Let us ask at what share of S replaced by Te the lattice parameter b of AsS2 (P2_1) equals 10.241 Å, allowing a tolerance of 0.020 Å. The answer comes from calculations with rVV10, made in the unnamed code. For this question the available settings are 0, 2.08, 3.12 and 6.25 %, and the answer must be drawn from among them.

The first run, at 6.25 %, gives 10.282 Å. The first run used a setting at one end of the available range, and its value came out too high. Only the settings on one side of it therefore remain, and the next is 2.08 %, which gives 10.129 Å. Between the results at 2.08 % and 6.25 % lies the target, so we calculate next at 3.12 %, which lies between them, and find 10.191 Å. No available setting reaches 10.241 Å within the tolerance. The target lies between the results for the neighbouring settings 3.12 % and 6.25 %, but neither result is close enough. The closer of the two is 6.25 %, with 10.282 Å. A straight line between the two results reaches the target at about 4.8 %.

It is useful to see the whole sequence at once, and the table below gives each run in the order in which it was made.

| share replaced (%) | b (Å) |
|---|---|
| 6.25 | 10.282 |
| 2.08 | 10.129 |
| 3.12 | 10.191 |